Among 11 crystals of space group P3m1, I looked for one with a mean nearest-neighbour distance of 2.406 Å, within 0.030 Å, calculating one at a time with PBE+D3(BJ) in VASP. Here are the known values of the mean atomic mass for all the candidates.

\begin{tabular}{lr}
\hline
candidate & mean atomic mass (u) \\
\hline
ZrSnTe2S2 & 88 \\
Be2SbI & 67 \\
Sn3Te4Se2 & 114 \\
Zr4SeS7 & 56 \\
HfSn3Se6S2 & 89 \\
LaAlO3 & 43 \\
Ga2InAs2N & 70 \\
TiAlO3 & 25 \\
V2Pt2TeS7 & 70 \\
Hf2W2TeSe7 & 117 \\
Ti2Sn2SeS7 & 53 \\
\hline
\end{tabular}

Earlier results for crystals of space group P3m1 show that those with a higher mean atomic mass mostly have a larger mean nearest-neighbour distance as well, so I used that to guide the choice.

I started with Hf2W2TeSe7, which gave 2.622 Å. Since the result was too high, I moved to a crystal with a lower mean atomic mass, HfSn3Se6S2 (89 u), and got 2.668 Å. With HfSn3Se6S2, the value went the wrong way despite the rule of thumb. The mean atomic mass evidently isn't the whole story. To bring the value down, I chose Be2SbI, with a lower mean atomic mass of 67 u, and it gave 2.408 Å. That matches the target of 2.406 Å, so the search among the crystals ended here after three runs.